Among 12 crystals that contain selenium, one is sought whose band gap equals 1.2 eV within 0.1 eV. Each candidate is calculated in turn with r2SCAN0 in VASP 6.6.1. Structural relaxation was done separately, with PBE+D3(BJ), before the properties were calculated.

The table lists each candidate together with its mean atomic mass, which is already known.

| candidate | structure | mean atomic mass (u) |
|---|---|---|
| GaSe | P6_3/mmc | 74.35 |
| BiSbTe2Se | Cm | 132.98 |
| BiSbTe2Se | R3m | 132.98 |
| W2SeS3 | P-3m1 | 90.47 |
| Bi2Te2Se | R3m | 150.43 |
| AsPTe2Se | R3m | 88.01 |
| PtSnSe2S2 | Pm | 89.31 |
| GaInSeS | P-6m2 | 73.89 |
| ZrPtSe2S2 | Pm | 84.73 |
| W2SeS3 | P3m1 | 90.47 |
| WSe2 | P6_3/mmc | 113.93 |
| Sb2Te2Se | R3m | 115.54 |

Among crystals that contain selenium, a higher mean atomic mass has mostly gone with a smaller band gap in earlier results, and the search makes use of this.

1. Starting with W2SeS3 (P3m1), the search obtains a band gap of 2.1 eV.
2. The result lies above the target, so the search turns to BiSbTe2Se (Cm), whose mean atomic mass of 132.98 u is higher. Its calculated value is 1.2 eV.

Since this result is within the tolerance of the target value, the search among the candidates is complete.